### A target minimum direct gap among crystals of space group R3m

Which of the 14 crystals of space group R3m has a minimum direct gap of 1.03 eV, within 0.08 eV, is found by calculating candidates in turn with HSE06+D3(BJ) in VASP 6.6.1. The geometries come from an earlier relaxation with PBEsol.

For each candidate, the mean atomic mass is already available:

| candidate | mean atomic mass (u) |
|---|---|
| GaInSb2 | 107.02 |
| Al3In2As2P3 | 55.34 |
| Al3BAs4 | 48.93 |
| Ga2AsP | 61.34 |
| GaAl3As4 | 56.29 |
| AlBAsN | 31.68 |
| Zn4CdS5 | 53.42 |
| AlGaSbAs | 73.35 |
| Al2AsP | 39.96 |
| GaAlSb2 | 85.06 |
| SiC | 20.05 |
| AlBSbAs | 58.62 |
| Cs3Rb5O4 | 74.17 |
| Al3InAs4 | 61.93 |

Within crystals of space group R3m, earlier results show that candidates with a higher mean atomic mass mostly have a smaller minimum direct gap. The next candidate is chosen accordingly.

1. We start with Al3In2As2P3. The result is 2.34 eV.
2. To lower the result, Cs3Rb5O4 is taken next, with a higher mean atomic mass of 74.17 u. It gives 1.54 eV.
3. Linear estimate: mean atomic mass about 86.17 u. Nearest remaining candidate: GaAlSb2, 85.06 u. Result: 1.06 eV.

The tolerance is met, and the search ends with this crystal.